# Biaxial strain in the (001) plane required for a given volume per atom of Ba2HfTiO6 (P4/mmm)

The biaxial strain in the (001) plane is sought at which Ba2HfTiO6 (P4/mmm) has a volume per atom of 13.58 Å³, with a tolerance of 0.03 Å³. Calculations with PBEsol in VASP decide the question. Calculations are available only at the following settings: -1.5, -0.75, 0, +0.75 and +1.5 %.

Starting at +1.5 %, the result is 13.72 Å³. The setting 0 % is chosen next, since the value so far is too high and stretching a crystal usually gives it more volume. The calculation at 0 % gives 13.43 Å³. The linear estimate based on the last two runs is +0.78 %. At +0.75 %, the nearest setting available, the result is 13.58 Å³. The tolerance is met, and no further runs are needed. The search took three runs.